Setting the density of ZrS2 (P2_1/c) by adjustment of the share of S replaced by Se

The question is at which share of S replaced by Se the density of ZrS2 (P2_1/c) reaches 4.2 g/cm³, to within 0.1 g/cm³. Calculations with the unnamed code at the r2SCAN level are used to answer it. Calculations are, however, available only at 0, 37.5, 62.5, 75 and 100 %, so the answer must be drawn from these settings alone.

Starting at 62.5 %, one obtains 5.3 g/cm³.

The value exceeds the target. Since one run alone does not reveal the direction of change, a further calculation is performed at 100 %, yielding 5.8 g/cm³.

The change moved the value away from the target, and 37.5 %, on the opposite side, is tried next. This yields 4.8 g/cm³.

A straight line through the last two runs reaches the target at about 0 %. The nearest available setting is 0 %, which gives 4.2 g/cm³.

This falls within the tolerance, and the search concludes after four runs.